### Setting the biaxial strain in the (001) plane to match a wanted volume per atom for TiSi2O6 (C2)

Goal of this workflow: a volume per atom of 14.405 Å³ (within 0.030 Å³) for TiSi2O6 (C2), reached by adjusting the biaxial strain in the (001) plane. Each run is a PBEsol calculation in GPAW. You can choose from -2.4, -1.6, -0.8 and 0 %. Other settings cannot be run.

At -1.6 %, the first calculation comes out at 14.198 Å³. Running -0.8 % next gives 14.419 Å³. This setting was chosen because the value was too low and stretching a crystal usually gives it more volume. This is within the tolerance of the target, so the search stops here.